**Exercise: choosing among crystals that contain carbon by minimum direct gap**

Problem: 13 crystals that contain carbon are candidates for a minimum direct gap of 1.23 eV, within 0.10 eV. We calculate them one by one with LAK in VASP. Before these calculations, the crystal structures were relaxed with PBE. Each candidate's mean atomic mass is available from the start:

```
candidate	structure	mean atomic mass (u)
Si3Pb2C5	C2	55.87
Si7PbC8	P3m1	31.24
Si4SnC5	I-4m2	29.11
Ag4SiCO6	C2	47.30
SiC3	R3m	16.03
Ge3Pb2C5	C2	69.23
Cu4SiCO6	C2	32.52
GeSnC2	P3m1	53.84
KSrCO3F	P-6m2	29.39
Sn2Se6C	C222	80.36
Si4SnC5	R3m	29.11
Li4SiCO6	C2	13.65
CaMgC4	Cm	18.74
```

Earlier results for crystals that contain carbon show mean atomic mass and minimum direct gap mostly moving in opposite directions: a higher mean atomic mass, a smaller minimum direct gap. The next candidate is chosen accordingly.

We start with Cu4SiCO6: 1.77 eV. Since the value is too high, Ag4SiCO6 follows, its mean atomic mass being higher at 47.30 u. It yields 1.28 eV. This crystal meets the tolerance and ends the search.